**Tuning the density of states near the Fermi level of RuO2 (rutile) by biaxial strain in the (001) plane**

For RuO2 (rutile), we look for the biaxial strain in the (001) plane that gives a density of states near the Fermi level of 0.53 states/eV per atom within 0.01 states/eV per atom, using PBEsol calculations in GPAW. We restrict the calculations to the settings -2.4, -1.2, 0, +1.2 and +2.4 %, since the setup admits no others.

At −1.2 %, the first calculation yields 0.55 states/eV per atom. The result exceeds the target. We test +1.2 % to learn which way the value moves and get 0.63 states/eV per atom. The last step goes the wrong way, so we move to −2.4 %, on the other side. It gives 0.53 states/eV per atom. This lies within the tolerance, and the search ends after three runs.

All runs from this protocol appear below, in the order we carry them out.

```
strain (%),DOS within 0.2 eV of the Fermi level (states/eV per atom)
-1.2,0.55
1.2,0.63
-2.4,0.53
```